The aim is to find the biaxial strain in the (110) plane at which the minimum direct gap of ZrO2 (I4_1/amd) reaches 5.682 eV, within 0.010 eV. Calculations with G0W0@PBE in VASP are used to answer this. The crystal structures used here had been relaxed beforehand with PBEsol. Runs can be performed at -3, -2, -1 and 0 %, and at no settings in between.

The first run, at 0 %, gives 5.887 eV.

The opening run sat at one end of the available settings, and the value it produced was too high. The remaining candidates all lie on one side, so -1 % comes next. Its result is 5.852 eV.

Moving on in the same direction, the next run at -2 % yields 5.775 eV, as the previous step was not large enough.

A linear estimate from the last two results places the target near -3.2 %, so the next run is at -3 %, the closest available setting. It yields 5.680 eV.

That value is close enough to the target of 5.682 eV, and no further runs are needed.